The task: find the shear strain between [0001] and [11-20] at which Ag (P6_3/mmc) has a mean nearest-neighbour distance of 2.8206 Å, give or take 0.0020 Å. Calculations with PET-OMAD-S, run in UPET 0.3.1, will answer it. For this question, the allowed settings are 0, +1.5, +3 and +4.5 %. A run at any other setting is not possible.

At 0 %, the first run comes out at 2.8591 Å.
The first run already used a setting at the end of the range, and its value came out too high. That leaves only the settings on one side of it, so the next run uses +1.5 %. It gives 2.8528 Å.
Right direction, not far enough. So the next setting is +3 %, and the result is 2.8362 Å.
A straight line through the last two runs reaches the target at about +4.4 %. The nearest available setting is +4.5 %, which gives 2.8202 Å.
Since this lies within the tolerance, no further runs are needed.